Crystals that contain carbon: selection by Young's modulus

Goal: among 14 crystals that contain carbon, find one with a Young's modulus of 385.1 GPa, within 10.0 GPa. Young's modulus is calculated one candidate at a time with PET-OMat-S in UPET 0.3.1.

For each candidate, formation energy is already known from earlier calculations:

```
candidate	structure	formation energy (eV/atom)
TaV2CrC4	C2/m	-0.3238
TaNb2CN2	Imm2	-0.8650
Ta6CN2	P-31c	-0.8541
Ti4ZnSnC2	P-6m2	-0.6692
Si8Ge5C3	Cm	0.2943
Fe3Ni3C2	C2	0.0559
Nb4V2C3N3	C2/m	-0.7200
Hf2W2CN3	P-6m2	-0.7242
Zr2Hf2CN3	C2/m	-1.6426
Hf5CN4	R-3m	-1.6722
MgMn6InC2	Fm-3m	-0.0572
HfSn3C4	P-43m	0.5412
Ta4WCN4	P3m1	-0.8583
VSi3C4	P3m1	-0.0874
```

Among crystals that contain carbon, earlier results link a higher formation energy to a lower Young's modulus in most cases. The search uses this to pick the next candidate.

Starting point Ta6CN2, result 329.9 GPa. The result is below target, so TaNb2CN2, with a lower formation energy of −0.8650 eV/atom, is next. It gives 378.0 GPa. This crystal meets the target within tolerance. The search stops here.